The question here is which biaxial strain in the (001) plane gives Ga2O3 (C2/m) a minimum direct gap of 2.65 eV, within 0.02 eV, and we settled it with PBE calculations in CP2K 2026.2. Each structure was first relaxed with r2SCAN, and these calculations started from the result. Calculations are available only at -3, -2, -1 and 0 %, so the answer is limited to these settings.

We started at 0 %, which gives 2.33 eV.

With the first run at an extreme setting giving too low a value, there was only one way to go, and -1 % was run next, giving 2.46 eV.

By a linear estimate from the last two results the target lies near -2.5 %, so the next run was at -2 %, the closest available, giving 2.57 eV.

From a straight line through the two latest points, the target should lie at about -2.7 %. The closest setting, -3 %, gives 2.65 eV.

That is close enough to the target, 2.65 eV, and the search stops here after four runs.